Strain along [0001] under uniaxial stress and the minimum direct gap of GaInS2 (P-6m2)

The task is to find the strain along [0001] under uniaxial stress at which the minimum direct gap of GaInS2 (P-6m2) reaches 1.59 eV, within 0.02 eV. HSE06@PBE calculations in GPAW provide the answer. The structures are relaxed with PBE+D3(BJ) first and then used as they are. The setup permits calculations at -3, -1.5, 0, +1.5 and +3 % and at no other settings.

The search begins at 0 %, which gives 1.82 eV. That lies above the target. One run cannot show which way to move, so the next run goes to -1.5 % and gives 1.71 eV.

The linear estimate from the last two runs puts the target near -3.1 %. We run the closest setting, -3 %, and get 1.60 eV. This lies within the tolerance around the target of 1.59 eV, so the search stops after three runs.

The table below gives the full sequence of runs, in the order in which we made them.

| strain (%) | minimum direct gap (eV) |
|---|---|
| 0 | 1.82 |
| -1.5 | 1.71 |
| -3 | 1.60 |